## Volume per atom as a means of setting the pressure of KBr (zinc blende)

Using the unnamed code and r2SCAN, a series of runs was performed on KBr (zinc blende) to locate the volume per atom at which its pressure equals 0.3 GPa within 0.1 GPa. The available settings are limited to 47.164, 48.669, 50.174, 51.679 and 53.184 Å³.

A first calculation at 47.164 Å³ gives a value of 0.7 GPa. So far the value is too high. It is known that a smaller volume means a higher pressure. The search therefore continues with 48.669 Å³, and the result is 0.3 GPa. This result is close enough to the target, within the stated tolerance, and the search ends at this point.